**Setting the minimum direct gap of Cs2Tl2Br3Cl3 (Fmm2) by adjusting the strain along [010] under uniaxial stress**

For Cs2Tl2Br3Cl3 (Fmm2), I determine with PBEsol calculations in VASP the strain along [010] under uniaxial stress at which the minimum direct gap comes to 1.089 eV within 0.005 eV. I could only run calculations at -1.6, -0.8, 0, +0.8 and +1.6 %, so the answer is restricted to these settings.

My first run, at −0.8 %, gives 1.063 eV. The value lies below the target. With only one point I cannot tell the direction, so I try −1.6 % next and obtain 1.039 eV. From a linear estimate based on the last two runs, I expect the target near +0.07 %. I run the closest available setting, 0 %, and obtain 1.090 eV. This matches the target of 1.089 eV within the tolerance, so I stopped the search after three runs.

All calculations described above appear in the following table, in the order they were made.

| strain (%) | minimum direct gap (eV) |
|---|---|
| −0.8 | 1.063 |
| −1.6 | 1.039 |
| 0 | 1.090 |